Which of 9 crystals that contain oxygen has a minimum direct gap of 1.982 eV, within 0.100 eV, is determined with WC in GPAW, the minimum direct gap being calculated for one candidate at a time. The geometries were taken from an earlier relaxation with PBE. The table below gives the mean atomic mass, which is known beforehand for each candidate.

| candidate | mean atomic mass (u) |
|---|---|
| NaBiO2 (P6_3/mmc) | 66.0 |
| LiAlO2 (P4_12_12) | 16.5 |
| In2SiGeO7 (Cm) | 40.2 |
| HfTi2Pb3O9 (Cmmm) | 69.3 |
| Fe2PbO4 (Ama2) | 54.7 |
| SiPbO4 (P2_1) | 49.9 |
| HfTiO4 (P2_1/c) | 48.4 |
| Si3GeO8 (P-4m2) | 23.7 |
| Y3NbO7 (Cmmm) | 42.9 |

It is known from earlier results for crystals that contain oxygen that the minimum direct gap is mostly smaller when the mean atomic mass is higher. The search is directed accordingly.

A minimum direct gap of 4.475 eV is obtained for the first candidate, LiAlO2. The result exceeds the target, and a candidate with a higher mean atomic mass is therefore chosen, namely HfTiO4 (48.4 u). It yields 2.007 eV. The target is met by this crystal, so no further candidates are examined.